Goal: among 13 crystals that contain selenium, find one whose minimum direct gap is 0.285 eV, allowing 0.060 eV either way. We run PBEsol in VASP for one candidate at a time. The table below gives the mean atomic mass of each candidate, which is known beforehand.

```
candidate          mean atomic mass (u)
MgZn3CdSe5 (Imm2)                  72.8
Zr3HfSe8 (P-43m)                   90.3
HgPbTeSe (R3m)                    153.6
MgCd7Se2S6 (P3m1)                  72.6
NaTlSb2Se4 (C2/m)                  98.3
SnSe2 (C222_1)                     92.2
Rb5NaSe3 (P-62m)                   76.4
Na2MgSnSe3S (Cm)                   57.2
ZnCd2Se3 (Cc)                      87.9
HgSe2C2 (Pc)                       76.5
Cd8Se5S3 (R3m)                     86.9
MgCdSe2 (P-4m2)                    73.7
Mg8Te7Se (Pmm2)                    72.9
```

For crystals that contain selenium, earlier results suggest that the mean atomic mass and the minimum direct gap tend to move in opposite directions: a higher mean atomic mass mostly means a smaller minimum direct gap. That guides which candidate to try.

The first candidate, Cd8Se5S3, gives 0.520 eV.

Too high, so the next candidate should have a higher mean atomic mass. We take NaTlSb2Se4 (98.3 u) and get 0.649 eV.

The result for NaTlSb2Se4 moved away from the target, against the rule of thumb, so the mean atomic mass is not all that counts here. We carry on with the search. To bring the value down, we choose a crystal with a higher mean atomic mass, namely HgPbTeSe (153.6 u). The result is 0.324 eV.

This is close enough to the target of 0.285 eV, so the search ends with this crystal after three runs.